To locate the pressure that brings the lattice parameter b of Hf2Ti3SiCN3 (Imm2) to 4.405 Å (tolerance 0.001 Å), we carried out a series of PBEsol calculations with VASP. Calculations are available only at the following settings: 0, 1.5, 3, 4.5 and 6 GPa.

An initial calculation at 0 GPa yields 4.418 Å. It is known that pressure usually shortens the lattice parameters. As the value so far was too high, the search moved to 3 GPa, where the result was 4.409 Å. Drawing a straight line through the two most recent runs gives an estimate of about 4.3 GPa. The nearest setting available is 4.5 GPa, which yields 4.405 Å. The result is within the tolerance, so no further runs were required.